Calculations with PBEsol in ABINIT are used to find out at which biaxial strain in the (001) plane the strain normal to the plane of LaAlO3 (cubic perovskite) equals 0.740 %, to within 0.100 %. Only the settings -2, -1, +1 and +2 % can be computed.

The first run, at -2 %, gives 1.492 %. Because a crystal that is stretched in a plane usually gets thinner across it, and the value so far is too high, the workflow moves to +1 %. This run gives -0.695 %. From the last two runs, a linear estimate puts the target at about -1.0 %. The run is made at -1 %, the nearest available setting, and gives 0.735 %. This result is within the tolerance, so the search ends here.